We look for a crystal among 13 crystals that contain carbon with an elastic constant C33 of 376.84 GPa. A result within 10.00 GPa counts. Each candidate is calculated on its own with MACE-MPA-0 in MACE 0.3.16.

Below is the formation energy of each candidate. These numbers are from earlier calculations.

| candidate | structure | formation energy (eV/atom) |
|---|---|---|
| Nb3CN2 | P-3m1 | -0.81 |
| HfVWC2 | R3m | -0.37 |
| Hf3C2N | P-3m1 | -1.35 |
| Hf5NbC2N4 | P-3m1 | -1.48 |
| Ni8CN | P4/mmm | 0.11 |
| Ti5AlRuC3 | R3m | -0.72 |
| Hf4TaC5 | I4/mmm | -0.97 |
| ZrHf4C4O | R3m | -1.38 |
| YMn2Ge2C | P4/mmm | -0.41 |
| Ge5C7 | P3m1 | 0.78 |
| HfTa8AlC6 | P-6m2 | -0.58 |
| Ti2MoCN2 | P-3m1 | -1.10 |
| TaNb3SiC3 | P3m1 | -0.58 |

The choice was guided by earlier results for crystals that contain carbon. In that group, those with a higher formation energy mostly have a lower elastic constant C33.

We start with Hf3C2N. The result is 489.19 GPa. This is too high. So we pick a crystal with a higher formation energy: Ti5AlRuC3, with -0.72 eV/atom. It gives 272.49 GPa. The last two results give a linear estimate of about -1.02 eV/atom for the formation energy. Among those left, Hf4TaC5 is nearest, at -0.97 eV/atom. It gives 623.76 GPa. A linear estimate from the last two results gives a formation energy of about -0.79 eV/atom. Nb3CN2 is the closest of the remaining candidates, with -0.81 eV/atom. It gives 372.86 GPa. This result is within the tolerance, so the search is over. This is the crystal we wanted.